Finding the biaxial strain in the (0001) plane that gives Co2Ir (CdI2 type) a chosen density

The density of Co2Ir (CdI2 type) is to reach 14.14 g/cm³ within 0.03 g/cm³. The biaxial strain in the (0001) plane needed is found by calculations with PBEsol in GPAW. Calculations can be run at 0, +0.8, +1.6 and +2.4 % and at no other settings.

Run 1 at 0 %: 14.37 g/cm³. The result is too high, and stretching a crystal usually lowers its density. The search therefore continues with +1.6 %, giving 14.04 g/cm³. By a straight line through the last two runs, the target lies at about +1.12 %. Run at +0.8 %, the nearest available: 14.20 g/cm³. Search ended without a match. Results for the adjacent settings +0.8 % and +1.6 % enclose 14.14 g/cm³ but are outside tolerance. +0.8 % comes closest with 14.20 g/cm³, and a straight line between the two crosses the target near +1.10 %.

The runs described above, in order:

| strain (%) | density (g/cm³) |
|---|---|
| 0 | 14.37 |
| 1.6 | 14.04 |
| 0.8 | 14.20 |